The aim is to find, among 15 films that contain vanadium, one with a density of states near the Fermi level of 0.51 states/eV per atom within 0.04 states/eV per atom. Candidates are calculated one by one using PBE in Quantum ESPRESSO.

For reference, the table below lists the mean nearest-neighbour distance of every candidate, taken from earlier calculations.

```
candidate        crystal structure                    film  mean nearest-neighbour distance (Å)
VNi2(100)                     Immm                   3.8 Å                               2.3793
Sr2VO4(001)                 I4/mmm                  19.2 Å                               2.1197
Nb5VN3(010)                     Cm                  18.2 Å                               2.0842
VNiF(11-20)                    R3m                   3.9 Å                               2.1252
TaVN2(100)                    Imm2                   8.6 Å                               2.0699
VMnBi2(11-20)                P-3m1                   8.4 Å                               2.7863
Nb3VN4(11-20)                P-6m2                   4.4 Å                               2.0582
VB(001)                       Cmcm                   8.9 Å                               1.9728
Nb2V3O10(001)                    –  7 Å, Nb at the surface                               1.8959
ScVC2(11-20)                  R-3m                   6.1 Å                               1.9850
VMoGe4(010)                 P2_1/m                   3.4 Å                               2.5317
Nb3VC2N2(11-20)              P-6m2                   9.1 Å                               2.0470
YVSi2(110)                  Pmc2_1                   9.2 Å                               2.5213
ScV2BrN2(11-20)              P-6m2                   4.7 Å                               2.0526
VWN2(11-20)                  P-6m2                   5.7 Å                               2.0139
```

Earlier results for films that contain vanadium show that those with a larger mean nearest-neighbour distance mostly have a higher density of states near the Fermi level, and this guides the choice of the next candidate.

The calculation for Nb3VN4(11-20), the first candidate, yields a density of states near the Fermi level of 0.74 states/eV per atom.

Too high. The next choice is Nb2V3O10(001), whose mean nearest-neighbour distance of 1.8959 Å is smaller, and it yields 0.50 states/eV per atom.

That matches the target within the tolerance, and the search stops.